The question to be answered is at which biaxial strain in the (001) plane the volume per atom of Ga5InN6 (Cm) reaches 12.4 Å³, within 0.1 Å³. It is answered by calculations with PET-OMAD-S in UPET 0.3.1. Calculations can be carried out at the following settings only: 0, +1.5, +3 and +4.5 %.

A starting value of 12.0 Å³ is obtained at 0 %. The next setting is fixed by the observation that stretching a crystal usually gives it more volume. As the present value is too low, the run is made at +3 %. It gives 12.4 Å³. The required value, 12.4 Å³, is reproduced within the tolerance, and the search is concluded.